Our target is a band gap of 0.30 eV for GeBiSbTe4 (single layer), within 0.02 eV, and the setting to vary is the biaxial strain in its plane. Each run is an r2SCAN calculation in VASP. Any answer has to come from a short list, since runs are available at 0, +1.2, +2.4 and +3.6 % and nowhere in between.

The opening run is made at 0 % and returns 0.54 eV. The search began at an extreme setting, and the result came out too high. That leaves settings on one side only. Trying +2.4 % next gives 0.31 eV. That is within the tolerance, so the search stops here.